### Picking out a crystal with the right bulk modulus from crystals of space group Cm

The task is to pick, from 13 crystals of space group Cm, a crystal whose bulk modulus is 36.2 GPa, give or take 6.0 GPa. Each candidate is calculated in turn with PET-OMat-S, using UPET 0.3.1. For each candidate, the volume per atom is already known from earlier calculations. The table that follows lists them.

```json
[
  {"candidate": "CoCu5Pt", "volume per atom (Å³)": 12.4},
  {"candidate": "Li4VInO6", "volume per atom (Å³)": 12.1},
  {"candidate": "Ge2SnPbAs2P2", "volume per atom (Å³)": 22.6},
  {"candidate": "Ta2AlCo8Ir", "volume per atom (Å³)": 12.2},
  {"candidate": "AlB3AsN3", "volume per atom (Å³)": 10.6},
  {"candidate": "Ta2VW3C6", "volume per atom (Å³)": 10.7},
  {"candidate": "YSc2Ga2InN6", "volume per atom (Å³)": 11.9},
  {"candidate": "Ga8SbP7", "volume per atom (Å³)": 21.9},
  {"candidate": "Ni3Sn3Sb", "volume per atom (Å³)": 18.3},
  {"candidate": "YScAlN3", "volume per atom (Å³)": 11.8},
  {"candidate": "Ti2NbAl8", "volume per atom (Å³)": 16.1},
  {"candidate": "La2Ga3In9", "volume per atom (Å³)": 26.2},
  {"candidate": "Sr3CaLiGaAs4", "volume per atom (Å³)": 27.3}
]
```

When we choose among the candidates, a pattern from earlier results helps. In crystals of space group Cm, those with a larger volume per atom mostly have a lower bulk modulus.

The first candidate is Ta2AlCo8Ir. Its bulk modulus comes out as 185.0 GPa. To bring the value down, a crystal with a larger volume per atom is needed. Ge2SnPbAs2P2, with a volume per atom of 22.6 Å³, gives 46.7 GPa. Since the value exceeds the target, the next candidate should have a larger volume per atom. The calculation for La2Ga3In9, whose volume per atom is 26.2 Å³, gives 46.9 GPa. The result for La2Ga3In9 does not follow the rule of thumb and moves away from the target. So we should not rely on the volume per atom alone. The search continues. Since the value exceeds the target, the next candidate should have a larger volume per atom. The calculation for Sr3CaLiGaAs4, whose volume per atom is 27.3 Å³, gives 37.1 GPa. This matches the target of 36.2 GPa, so this crystal is the one we were looking for. The search took four runs.